Target: mean nearest-neighbour distance of BN (zinc blende) equal to 1.5697 Å ± 0.0020 Å, varying the biaxial strain in the (110) plane. Method: PBE, run in CP2K. Runs can be performed at -3, -2, -1 and 0 %, and at no other setting.

A first calculation at -2 % returns 1.5412 Å. The current result is too low, and stretching a crystal usually moves its atoms apart. The search therefore moves to 0 %. Result: 1.5709 Å. With this result the target of 1.5697 Å is reached within the tolerance, and the search stops.